# The biaxial strain in the (10-10) plane at which TiWPC (R3m) reaches a chosen volume per atom

At which biaxial strain in the (10-10) plane does the volume per atom of TiWPC (R3m) reach 12.886 Å³, within 0.030 Å³? To answer this I ran calculations with PET-MAD-S 1.6 in UPET. The calculations can only be carried out at 0, +1.2, +2.4 and +3.6 %, so the answer is limited to these settings.

The first run, at 0 %, gave 12.688 Å³.

It is known that stretching a crystal usually gives it more volume. As the value was too low, the next run used +2.4 %, and the result was 13.063 Å³.

The last two runs, joined by a straight line, suggest about +1.3 %. At +1.2 %, the nearest setting available, the result was 12.876 Å³.

As this is within the tolerance, no further runs were needed. The search took three runs in total.